### TaVO4 (Cmmm): steering its density with the pressure

We look for the pressure that gives TaVO4 (Cmmm) a density of 7.693 g/cm³, within 0.030 g/cm³, using PBEsol calculations in VASP. The available runs cover 0, 5, 10, 15 and 20 GPa and nothing in between.

At 0 GPa, the first calculation yields 7.514 g/cm³.

The value so far is too low. Since pressure raises the density, the next setting to try is 5 GPa, which gives 7.676 g/cm³. With the target reached within the tolerance, no further runs are needed. In total the search took two runs.